At which biaxial strain in the (110) plane does the volume per atom of TiTaNbCo9 (P4mm) reach 11.11 Å³, within 0.04 Å³? Calculations with PBEsol in VASP answer this. Only the settings -1.5, 0, +1.5 and +3 % are available for calculation.

At +1.5 %, the calculation returns 11.57 Å³.

The value so far is too high. Since stretching a crystal usually gives it more volume, the next run moves to -1.5 %, which gives 11.10 Å³.

This one is within the tolerance, and the search finishes.